### On the share of Se replaced by As required for a given maximum gap near the Fermi level of Sb2Se3 (sheet)

Calculations with PBEsol, performed in VASP, are used to determine the share of Se replaced by As at which Sb2Se3 (sheet) attains a maximum gap near the Fermi level of 0.617 eV, to within 0.010 eV. The set of settings at which calculations were possible is limited to 0, 5.56, 8.33 and 16.67 %.

The first calculation, at 5.56 %, gives 0.642 eV.

Being too high, the first value calls for a second run, since the appropriate direction cannot be inferred from one result. At 0 %, the value is 0.712 eV.

A straight line through the preceding two runs meets the target at approximately 7.5 %. Since 8.33 % is the nearest setting available, the calculation is made there, giving 0.580 eV.

Between the adjacent settings 5.56 % and 8.33 % the result passes the target of 0.617 eV, but neither lies within the tolerance. The nearest result is that of 5.56 %, namely 0.642 eV. By linear interpolation, the target would be reached at about 6.7 %.

A summary of all runs, in the sequence in which they were made, is provided below.

```
share replaced (%),max. gap near the Fermi level (eV)
5.56,0.642
0,0.712
8.33,0.580
```